**The biaxial strain in the (001) plane that gives WMoSe2S2 (Pm) a chosen effective hole mass**

The task is to find a biaxial strain in the (001) plane for WMoSe2S2 (Pm). At that biaxial strain in the (001) plane, the effective hole mass should be 1.02 mₑ, within 0.01 mₑ. Calculations with GFN1-xTB in tblite answer this. The settings at which a calculation may be performed are restricted to -1.5, -1, -0.5 and 0 %.

At 0 %, the first run yields 1.00 mₑ.

The first run used a setting at one end of the range. Its result was too low. Only settings on one side remain. The next run uses -0.5 %. It gives 1.02 mₑ.

The target is met within the tolerance. That ends the search after two runs.